### How to find the biaxial strain in the (0001) plane that gives WMo3Se4S4 (P3m1) a wanted minimum direct gap

Here we search for the biaxial strain in the (0001) plane that gives WMo3Se4S4 (P3m1) a minimum direct gap of 0.957 eV, with a tolerance of 0.020 eV, by running PBE+D3(BJ) calculations in VASP 6.6.1. Runs are available at -2, -1, 0, +1 and +2 % and at no other settings.

A first calculation at 0 % yields 1.028 eV. The value is above the target, but a single run does not show the direction. A second run at +2 % gives 0.791 eV.

The straight line through our last two points crosses the target near +0.6 %. Running at +1 %, the closest setting, gives 0.904 eV. None of the available settings gives a result within the tolerance. The target of 0.957 eV falls between the results for 0 % and +1 %, which are neighbours. The closest is +1 %, with 0.904 eV. Linear interpolation between the two results suggests the target would be met at about +0.6 %.